To locate the strain along [010] under uniaxial stress that brings the effective electron mass of NaCO2 (P2_1/c) to 2.775 mₑ (tolerance 0.030 mₑ), we carried out a series of WC calculations with SIESTA. Calculations are available only at the following settings: -1, -0.5, 0, +0.5 and +1 %.

An initial calculation at 0 % yields 3.008 mₑ.

This lies above the target. A second run at +0.5 %, needed to determine the direction of change, yields 2.872 mₑ.

A linear estimate from the last two results places the target near +0.86 %. At the closest available setting, +1 %, we obtain 2.788 mₑ.

The search concludes at +1 %, whose value of 2.788 mₑ meets the target.

The complete set of runs is given in the following table, ordered as they were performed.

\begin{tabular}{lr}
\hline
strain (\%) & electron mass (mₑ) \\
\hline
0 & 3.008 \\
0.5 & 2.872 \\
1 & 2.788 \\
\hline
\end{tabular}